Runs with PET-OMAD-S in UPET are used to find the share of Sb replaced by P at which AlSb (zinc blende) reaches a maximum zone-centre vibration frequency of 358.1 cm⁻¹. A deviation of up to 5.0 cm⁻¹ is accepted. Runs are possible only at 0, 25, 50, 75 and 100 %.

The first run, at 0 %, gives 339.8 cm⁻¹.
The first run at an extreme setting gave a value that was too low. This leaves settings on one side only. We therefore try 50 %. The result is 385.2 cm⁻¹.
A straight line through the last two runs reaches the target at about 20 %. The nearest available setting is 25 %. It gives 361.5 cm⁻¹.
This is within the tolerance of the target, 358.1 cm⁻¹. The search ends here, after three runs.